Finding the strain along [100] under uniaxial stress that gives Co4SiGe7 (C2) a wanted uniaxial stress

The aim is to find the strain along [100] under uniaxial stress at which Co4SiGe7 (C2) has a uniaxial stress of -2.0 GPa, to within 0.3 GPa. Runs are made with PET-OMat-S in UPET 0.3.1. The calculations are limited to -1.5, -0.75, +0.75 and +1.5 %, and no other settings are possible.

At +1.5 % the result is 2.4 GPa.

So far the result is too high. From physics we know that more stretching needs more tensile stress. Following that, the next run is at -0.75 %, which gives -1.2 GPa.

From the last two results, a straight line meets the target at roughly -1.25 %. The run at -1.5 %, the closest available, gives -2.5 GPa.

The best that the available settings offer is -1.5 %, with -2.5 GPa, and that is still outside the tolerance. The target -2.0 GPa lies between the results for the neighbouring settings -1.5 % and -0.75 %. A straight line through those two results crosses the target at about -1.21 %.